Dependence of the density of AlGa2SbAs2 (Cm) on biaxial strain in the (001) plane

Calculations with PET-MAD-S 1.6 in UPET are used to locate the biaxial strain in the (001) plane at which the density of AlGa2SbAs2 (Cm) equals 5.02 g/cm³ to within 0.01 g/cm³. Runs are available only at -2, -1, 0, +1 and +2 %.

Run 1 at 0 %: 4.90 g/cm³. Because stretching a crystal usually lowers its density, a value that is too low calls for a move toward -1 %. That run gives 4.96 g/cm³. The last two results, joined by a straight line, point to about -2.0 %. We run the nearest available setting, -2 %, and obtain 5.02 g/cm³. The result matches the target of 5.02 g/cm³ within the tolerance, so the search stops after three runs.

All runs are collected in the following table, in the order of calculation.

| strain (%) | density (g/cm³) |
|---|---|
| 0 | 4.90 |
| -1 | 4.96 |
| -2 | 5.02 |